Using Elk with LDA, we search for the biaxial strain in the (100) plane at which ZnBeTeSe (Pmm2) reaches a minimum direct gap of 1.000 eV, within 0.020 eV. These calculations start from structures that had been relaxed with PBE+D3(BJ), not with the method used for the values themselves. Calculations are available only at the following settings: 0, +1.2, +2.4 and +3.6 %.

The first run, at 0 %, gives 1.299 eV.

Since the first run already sat at one end of the range of settings and its value was too high, the remaining candidates all lie on one side of it. Of these, +2.4 % comes next, and it gives 1.052 eV.

Since the last step helped but did not go far enough, the next run is at +3.6 %. It gives 0.938 eV.

The search ends without a matching setting. Between +2.4 % and +3.6 %, which lie next to each other, the result passes through 1.000 eV, but neither of them comes within the tolerance. Of the two, +2.4 % is closer, with 1.052 eV. Interpolating linearly, the target would be reached at about +2.9 %.